This search goes through 10 crystals that contain ruthenium to find one with a density of states near the Fermi level of 0.46 states/eV per atom, within 0.04 states/eV per atom. The density of states near the Fermi level is calculated for one candidate at a time, using LAK in VASP. The structures used here come from an earlier relaxation with PBEsol.

The table below gives the mean atomic mass of each candidate, which is known beforehand.

```
candidate         structure  mean atomic mass (u)
SrRuO3     cubic perovskite                 47.34
RuWO5                  I4mm                 52.13
NiPdPtRu               Pmmm                115.32
Sr2HfRuO6              I4/m                 55.08
NiRu3                  Pmmm                 90.48
PdPtRuSi3              P4mm                 81.14
TaRuO4                 Cmmm                 57.67
RuO2                 rutile                 44.36
V2CoRuSi2              R-3m                 53.01
Ru2B3              P6_3/mmc                 46.91
```

Earlier results for crystals that contain ruthenium show that those with a higher mean atomic mass mostly have a higher density of states near the Fermi level. We use that to pick the next candidate.

The first candidate is V2CoRuSi2, and its density of states near the Fermi level comes out as 0.84 states/eV per atom. Too high, so the next candidate should have a lower mean atomic mass. We take RuO2 (44.36 u) and get 0.45 states/eV per atom. This is close enough to the target of 0.46 states/eV per atom, so the search ends with this crystal after two runs.